## Finding a crystal with a chosen elastic constant C12 among crystals that contain aluminium

Search over 8 crystals that contain aluminium for an elastic constant C12 of 88 GPa, within 5 GPa. One SevenNet-l3i5 calculation per candidate, run in SevenNet. The candidates and their formation energies, as found in earlier calculations, are as follows.

```
candidate            formation energy (eV/atom)
Sc3AlCu2O8 (R-3m)                         -2.45
ZnAl2O4 (spinel)                          -2.63
Ti3Al2Mo3C4 (P-3m1)                       -0.50
AlGaSbP (R3m)                             -0.24
Ta3NbAl4 (I4/mmm)                         -0.30
AlGaIn2Sb4 (R3m)                          -0.12
Al2PN (P3m1)                              -0.73
Th2Al (I4/mcm)                            -0.24
```

Earlier results for crystals that contain aluminium show that those with a higher formation energy mostly have a lower elastic constant C12. This guides the choice of the next candidate.

The first candidate is ZnAl2O4. Its elastic constant C12 comes out as 152 GPa.

The result is too high. Moving to a higher formation energy, Al2PN at -0.73 eV/atom gives 88 GPa.

This crystal is the one that was looked for, and the search ends.